Target: a volume per atom of 29.921 Å³ for AlSb (zinc blende), within 0.070 Å³. The setting varied is biaxial strain in the (111) plane, and the volume per atom is calculated with PET-MAD-S 1.6+D3(BJ) using UPET. Only the following settings can be checked: 0, +1, +2 and +3 %.

A first calculation at 0 % returns 29.074 Å³.

The value so far is too low. Since stretching a crystal usually gives it more volume, the next run moves to +2 %, which gives 29.940 Å³. This lies within tolerance of the target of 29.921 Å³, and the search ends after two runs.